Which of 9 crystals of space group Pm-3m has a density of 11.7 g/cm³, within 0.2 g/cm³? I calculate the density with RPBE in the unnamed code, one candidate at a time. The mean atomic mass of each candidate is already known and is listed below.

\begin{tabular}{lr}
\hline
candidate & mean atomic mass (u) \\
\hline
Tl & 204.38 \\
Cu & 63.55 \\
Pt & 195.08 \\
Ge & 72.63 \\
Fe & 55.84 \\
Sb & 121.76 \\
Hf & 178.49 \\
Ru & 101.07 \\
Rb & 85.47 \\
\hline
\end{tabular}

Within crystals of space group Pm-3m, the earlier data show that a higher mean atomic mass usually means a higher density. This guides which crystal I look at next. For Pt, the first crystal I calculate, the result is 17.5 g/cm³. The result lies above the target. Next I take Sb, with a lower mean atomic mass of 121.76 u, and obtain 6.6 g/cm³. To bring the value up, I go to a crystal with a higher mean atomic mass: Hf (178.49 u). It gives 11.6 g/cm³. This is the crystal I was looking for, so the search ends here.